Dependence of the minimum direct gap of In5AsP4 (I-4m2) on biaxial strain in the (001) plane

At which biaxial strain in the (001) plane does the minimum direct gap of In5AsP4 (I-4m2) come to 0.269 eV, within 0.008 eV? We answer this with PBE+D4 calculations in CP2K 2026.2. Calculations are available only at -1.5, -0.75, 0, +0.75 and +1.5 %.

A first run at 0 % returns 0.334 eV. The value is too high. One run cannot indicate the direction, so we add a second run at -0.75 %, which gives 0.342 eV. The direction of the last step was wrong. The run at +0.75 %, on the opposite side, yields 0.273 eV. The result meets the target of 0.269 eV within the tolerance, ending the search after three runs.